Among 9 films with (010) faces, a crystal with an electron affinity of 4.5 eV (tolerance 0.1 eV) is sought. Each candidate is calculated separately with PBEsol in VASP. Earlier calculations give the following values of band gap for the candidates.

| candidate | crystal structure | film | band gap (eV) |
|---|---|---|---|
| GeSnS2(010) | Cm | 7.8 Å | 0.83 |
| Pt2GeCO2(010) | Pc | 10.8 Å | 0.51 |
| La3YO6(010) | Cm | 7.7 Å | 2.92 |
| Pb5Te3Se2(010) | C2/m | 6.3 Å | 0.99 |
| ZrHfO4(010) | Pc | 15.7 Å | 3.72 |
| Na2PbO2(010) | P2_12_12_1 | 13.5 Å | 2.15 |
| Al2PN(010) | Cm | 15.6 Å | 2.22 |
| Ga3InAs4(010) | Cm | 6.1 Å | 0.82 |
| Mg4TeSe3(010) | Cm | 10.7 Å | 2.44 |

For films with (010) faces, earlier results indicate that band gap and electron affinity mostly move in opposite directions: a larger band gap goes with a smaller electron affinity. This relation is used to select candidates. The first candidate is Pb5Te3Se2(010). Its electron affinity is 3.4 eV. Since the value falls short of the target, the search moves to a smaller band gap. Pt2GeCO2(010), at 0.51 eV, gives 5.7 eV. Joining the last two results by a straight line gives a band gap of about 0.76 eV for the target. The closest candidate left is Ga3InAs4(010), at 0.82 eV, which yields 4.5 eV. This is the crystal that was looked for. No further candidates are examined.